Which of 10 crystals that contain aluminium has a bulk modulus of 73 GPa, within 6 GPa? To answer this, the bulk modulus is calculated for one candidate at a time with r2SCAN in the unnamed code.

Earlier calculations provide the volume per atom of every candidate, as listed in the following table.

```
candidate	structure	volume per atom (Å³)
Al4SbAs2P	P3m1	23.80
Ba2TaAlO6	Fm-3m	12.67
AlCuIr2	P3m1	13.60
LaYAl2O6	P4/mmm	10.42
BaTaAlPbO6	F-43m	12.38
Al4SbAs3	P-43m	24.44
Al5Cu3Pt2	P4/mmm	13.61
LuAlGa2O6	R3	10.14
Al3In3SbAs4P	Cm	26.08
ScAlN2	P-4m2	12.36
```

In earlier results for crystals that contain aluminium, a lower bulk modulus was mostly found where the volume per atom was larger. This relation, limited to crystals that contain aluminium, is used to select candidates. The first calculation, for Ba2TaAlO6, yields 178 GPa. This is too high, so the next candidate has a larger volume per atom: Al4SbAs3, with 24.44 Å³. It gives 70 GPa. This is the crystal sought, as its value is close enough to 73 GPa.